### Which of the crystals that contain niobium reaches a target formation energy

We search 11 crystals that contain niobium for one with a formation energy of -3.30 eV/atom within 0.10 eV/atom, calculating the formation energy with PBEsol in CP2K 2026.2 for one candidate at a time. The following table gives the volume per atom of each candidate as obtained in earlier calculations.

```json
[
  {"candidate": "NbCr", "structure": "R-3m", "volume per atom (Å³)": 14.85},
  {"candidate": "NbVMo2", "structure": "P4/mmm", "volume per atom (Å³)": 15.36},
  {"candidate": "YScTaNbO8", "structure": "P2", "volume per atom (Å³)": 11.84},
  {"candidate": "NbCoSn", "structure": "half-Heusler", "volume per atom (Å³)": 17.52},
  {"candidate": "Nb3AlC2", "structure": "P6_3/mmc", "volume per atom (Å³)": 13.25},
  {"candidate": "TaNb2VO10", "structure": "Cm", "volume per atom (Å³)": 13.26},
  {"candidate": "KLiNb2O6", "structure": "C2", "volume per atom (Å³)": 13.96},
  {"candidate": "Sr2Nb2O7", "structure": "Cmc2_1", "volume per atom (Å³)": 13.91},
  {"candidate": "Hf3Nb2O10", "structure": "I4/mmm", "volume per atom (Å³)": 10.34},
  {"candidate": "KNaTaNbO6", "structure": "F-43m", "volume per atom (Å³)": 12.43},
  {"candidate": "Ti2NbVSi8", "structure": "C222", "volume per atom (Å³)": 13.69}
]
```

Among crystals that contain niobium, a larger volume per atom mostly goes with a higher formation energy in earlier results. We use this trend to choose the next candidate.

The first candidate, Sr2Nb2O7, gives -3.00 eV/atom. Since the result is too high, the next candidate has a smaller volume per atom. For TaNb2VO10 (13.26 Å³), we obtain -2.61 eV/atom. For TaNb2VO10, the value departs from the target instead of approaching it, so volume per atom only partly guides the choice. We proceed with further candidates. To bring the value down, we select KNaTaNbO6, whose volume per atom of 12.43 Å³ is smaller, and obtain -2.68 eV/atom. The value exceeds the target, and we choose YScTaNbO8, whose volume per atom is smaller at 11.84 Å³. It gives -3.27 eV/atom. This crystal therefore matches the target of -3.30 eV/atom, and the search stops after four runs.